The aim is to find the share of Ti replaced by Zr that brings the volume per atom of TiSe2 (CdI2 type) to 22.0 Å³, to within 0.2 Å³. Calculations use rev-vdW-DF2 in Quantum ESPRESSO. Runs can only be done at 0, 25, 50, 75 and 100 %.

A first run at 25 % returns 22.4 Å³. Too high so far. To find the right direction, a second run at 50 % is made, giving 23.3 Å³.

That step went the wrong way, so the next run is at 0 %, on the other side. It gives 21.5 Å³. Closest to 22.0 Å³ is 25 %, with 22.4 Å³, but it still lies outside the tolerance, as does its neighbour in the pair 0 % and 25 %. The target lies between their results. Drawing a straight line between them, it would be met at about 14 %.